### Step by step: setting the minimum direct gap of NaBiO3 (R-3) with the pressure

Here we search for the pressure that gives NaBiO3 (R-3) a minimum direct gap of 2.76 eV, to within 0.01 eV. The calculations are done with HSE06@PBE, using GPAW 26.7.0. These calculations did not relax the structures themselves. The structures had already been relaxed with PBE. It helps to know from the start that runs are possible only at 0, 1.5, 3, 4.5 and 6 GPa and at no setting in between.

We begin at 0 GPa. This first run gives 2.52 eV. A value that is too low at an extreme setting narrows the search a good deal: only the settings on one side are left. Following this, we move on to 3 GPa. The calculation gives 2.66 eV.

The last two runs define a straight line, and that line reaches the target near 5.1 GPa. The closest setting on offer is 4.5 GPa. It gives 2.71 eV. A straight line through the last two runs reaches the target at about 6.0 GPa. The nearest setting available is 6 GPa, and it gives 2.76 eV. We have reached 2.76 eV within the tolerance, and the search ends here.